This memo reports a search for the pressure at which H2C4SN (P2_1/c) has a band gap of 2.47 eV, to within 0.03 eV. All runs use SG4 in VASP 6.6.1. Before these calculations, all structures were relaxed using r2SCAN+D3(BJ). Runs are available only at 0, 2, 4 and 6 GPa.

First, at 0 GPa: 2.87 eV.

The first run used the setting at one end of the range, and its value came out too high. Only settings on one side remain, so 2 GPa is next. It gives 2.68 eV.

Drawing a straight line through the last two results puts the target near 4.2 GPa. At 4 GPa, the nearest setting available, the result is 2.52 eV.

The last step went the right way but not far enough, so 6 GPa, further on, is next. It gives 2.39 eV.

Result of the search: no setting found. The target, 2.47 eV, falls between the values for the neighbouring settings 4 GPa and 6 GPa, and neither is close enough. 4 GPa is nearer, at 2.52 eV. Interpolating linearly, the target would be reached at about 4.8 GPa.